The pressure at which the band gap of Rb2S (antifluorite) reaches 1.98 eV, within 0.02 eV, is sought. It is determined by calculations with LDA in PySCF. The crystal structures were relaxed beforehand with PBEsol. No settings other than 0, 2, 4 and 6 GPa are available for runs.

A first calculation is made at 0 GPa, with the result 1.78 eV. At the outermost setting used in the first run, the value came out too low, which leaves only the settings on one side. Of these, 4 GPa is taken next and gives 2.11 eV.

A straight line through the last two runs reaches the target at about 2.4 GPa. The nearest available setting, 2 GPa, gives 1.97 eV. The tolerance is met, and no further runs are needed. In all, three runs were made.